The question was which of these 15 crystals that contain fluorine has a band gap of 0.80 eV, give or take 0.10 eV. I ran the candidates one by one with PBEsol+D3(BJ) in GPAW. I didn't relax the structures with the method used here. They had been relaxed with PBE+D3(BJ) beforehand. Here are the candidates with their known mean atomic masses:

| candidate | structure | mean atomic mass (u) |
|---|---|---|
| K4SrSe2F2 | P4/mmm | 48.88 |
| Na4SrSe2F2 | P4/mmm | 41.72 |
| CuBiNF | P3m1 | 76.38 |
| AgF2 | Pbca | 48.62 |
| AgBiNF | P3m1 | 87.46 |
| TeF4 | P2_12_12_1 | 40.72 |
| LuAgPF | R3m | 83.20 |
| AuSbPF | P3m1 | 92.18 |
| CuSbBr2F2 | Pmn2_1 | 63.85 |
| Au2IF | Amm2 | 134.96 |
| InBiNF | P3m1 | 89.20 |
| CuSbCl2F2 | Pmn2_1 | 49.03 |
| CaBiS2F | P4/nmm | 66.44 |
| BaSnF4 | P4/nmm | 55.34 |
| AuBiNF | P3m1 | 109.74 |

Earlier results for crystals that contain fluorine show that those with a higher mean atomic mass mostly have a smaller band gap. I used that to pick the next candidate.

I started with BaSnF4, which gave 3.43 eV. Too high. Next was AuBiNF, with a higher mean atomic mass of 109.74 u. The result was 0.00 eV. From the last two results, a linear estimate suggests a mean atomic mass of about 97.05 u. So I ran AuSbPF, whose mean atomic mass of 92.18 u is closest. That gave 0.00 eV. That falls short. A crystal with a lower mean atomic mass should help, so I ran CuBiNF, whose mean atomic mass is 76.38 u. It gave 0.00 eV. The result was below the target. So I went to a lower mean atomic mass and chose CuSbBr2F2 (63.85 u). That gave 0.86 eV. That matches 0.80 eV within the tolerance. This is the one. It took five runs.